The question addressed here is what strain along [001] under uniaxial stress gives SrTiO3 (I4/mcm) a volume per atom of 11.475 Å³, allowing a deviation of 0.010 Å³. It is answered by calculations with LDA in SIESTA. Only the following settings can be computed: -1, 0, +1 and +2 %.

The first run, at 0 %, gives 11.505 Å³. The result up to this point is too high. Given that stretching a crystal usually gives it more volume, the setting -1 % is taken next, and it gives 11.454 Å³. The search ends without a setting that satisfies the tolerance. The target, 11.475 Å³, falls between the results for the adjacent settings -1 % and 0 %. Of these, -1 % comes closest, giving 11.454 Å³. Interpolating linearly, the target would be reached at approximately -0.6 %.